The question here is which of the 15 crystals that contain yttrium comes to a mean nearest-neighbour distance of 2.3325 Å, to within 0.0400 Å. Calculations are done one candidate at a time, with r2SCAN+rVV10 in VASP 6.6.1. For reference, the mean atomic mass of every candidate is given below.

| candidate | mean atomic mass (u) |
|---|---|
| YSb (rock salt) | 105.33 |
| LaYAl2O6 (Imm2) | 37.78 |
| YCl (wurtzite) | 62.18 |
| YScN2 (P4/mmm) | 40.47 |
| YAu2 (I4/mmm) | 160.95 |
| YGaN2 (P3m1) | 46.66 |
| YAgO3 (P6_3cm) | 48.95 |
| LaYO3 (P3m1) | 55.16 |
| Y3Sc2Ga3N8 (Cm) | 42.37 |
| YPbPI2 (P-6m2) | 116.18 |
| LuYO3 (P6_3/mmc) | 62.37 |
| YAuH4 (Cmmm) | 48.32 |
| YAlGa2N4 (P2/m) | 38.92 |
| Y2B (R-3m) | 62.87 |
| Y2Pt2BiSb (R3m) | 149.79 |

Earlier work on crystals that contain yttrium suggests that their mean atomic masses and mean nearest-neighbour distances mostly rise together, a higher mean atomic mass going with a larger mean nearest-neighbour distance. That guided the selection here. The search begins with YAlGa2N4, whose mean nearest-neighbour distance comes out at 2.0952 Å. Too low. Moving to a higher mean atomic mass, the search takes YCl, at 62.18 u, which returns 2.6997 Å. Taking the last two results as points on a straight line places the target at a mean atomic mass near 48.05 u. With 48.32 u, YAuH4 is the nearest remaining candidate. It gives 1.7938 Å. Draw a straight line through the last two results. It reaches the target near a mean atomic mass of 56.56 u. The closest remaining candidate is LaYO3 (55.16 u), and it gives 2.3241 Å. This crystal meets the target within the tolerance, and the search finished after four runs.